**Density of HfNiSi (half-Heusler) as a function of biaxial strain in the (001) plane**

This section describes a search for the biaxial strain in the (001) plane that brings the density of HfNiSi (half-Heusler) to 9.139 g/cm³, within a tolerance of 0.030 g/cm³. All runs used SevenNet-0 in SevenNet 0.13.0. The setting can take only the values -3, -1.5, 0, +1.5 and +3 %, and no other values were available for the calculations.

The search begins at 0 %, with a result of 9.007 g/cm³. At this point the value is too low. It is known that stretching a crystal usually lowers its density. Following this, we chose −1.5 %, which gives 9.140 g/cm³. This is within the tolerance of the target, and the search ends here. By interpolation between the runs, the exact value of 9.139 g/cm³ corresponds to about −1.49 %.